Using r2SCAN in the unnamed code, we look through 13 crystals that contain germanium one by one for a density of 5.020 g/cm³, within 0.300 g/cm³.

Below, each candidate is listed with its known mean atomic mass.

```
candidate     structure  mean atomic mass (u)
Ni2PdPtSiGe3         Pm                  83.1
Co7PtSiGe7           Cm                  71.5
ScZrGa2Ge2         Amm2                  70.1
Si7Ge                Pm                  33.7
TaGe               Cmcm                 126.8
Pt7IrSi6Ge2          Pm                 117.0
SiGe15             P3m1                  69.8
Ni5Pt3Si7Ge          Pm                  71.7
Ni2Pd2SiGe3          Pm                  72.0
CdAu2GeTe4        I-42m                 136.2
SiGeSnO6             P1                  35.0
Cu2GeS3              Cc                  49.3
Ge3Sb4             P31c                 100.7
```

Among crystals that contain germanium, a higher mean atomic mass has mostly gone with a higher density in earlier results. We use this to choose the next candidate. We start with ScZrGa2Ge2, which gives 6.514 g/cm³. The result is too high. Choosing a lower mean atomic mass, we take Cu2GeS3, whose mean atomic mass is 49.3 u, and get 4.481 g/cm³. The value falls short of the target, which points to a higher mean atomic mass. The next candidate is SiGe15, with 69.8 u, giving 5.128 g/cm³. This is the crystal in question, found after three runs.